A minimum direct gap of 1.46 eV, within 0.20 eV, is sought among 12 crystals that contain arsenic, calculating the candidates one by one with PBE0@PBE in GPAW. All structures used here had previously been relaxed with PBE. Already known for each candidate is the mean atomic mass, listed as follows.

```
candidate    structure  mean atomic mass (u)
Al3GaAs3P           Cm                    51
Ga2B3As2N3          Cm                    36
Ga3SbAsP            Cm                    73
AuSn2AsO6         Pmm2                    61
Al2GaAsP2         P3m1                    43
Al8AsP7           Pmm2                    32
Al7Sb3As3P          P1                    58
In4AsP3          P-43m                    78
LiGaAs2O7           C2                    31
Al3SbAs2O12         C2                    30
Bi3AsO7            P-1                    74
YAsO4         I4_1/amd                    38
```

Among crystals that contain arsenic, a higher mean atomic mass has mostly come with a smaller minimum direct gap in earlier results, which guides the selection. The search starts with AuSn2AsO6, which gives 2.37 eV. Since the result is too high, Ga3SbAsP is taken next, with its higher mean atomic mass of 73 u. It gives 1.42 eV. The crystal sought is thus found, its value meeting the target of 1.46 eV within the tolerance.